### Finding the pressure that gives a target lattice parameter c for Rb2HgF4 (I4/mmm)

The aim is the pressure at which Rb2HgF4 (I4/mmm) has a lattice parameter c of 13.50 Å (tolerance 0.01 Å). Runs were done with AM05 in SIESTA 5.4.2. Only 0, 0.5, 1, 1.5 and 2 GPa can be run, and nothing in between.

First run, at 0 GPa: 13.61 Å. The last value is too high, and pressure usually shortens the lattice parameters. The next setting is therefore 0.5 GPa, with a result of 13.57 Å. From a linear estimate the target lies at about 1.38 GPa, so next is 1.5 GPa, the closest available. It gives 13.50 Å. The target was 13.50 Å, and this result is within the tolerance, which ends the search.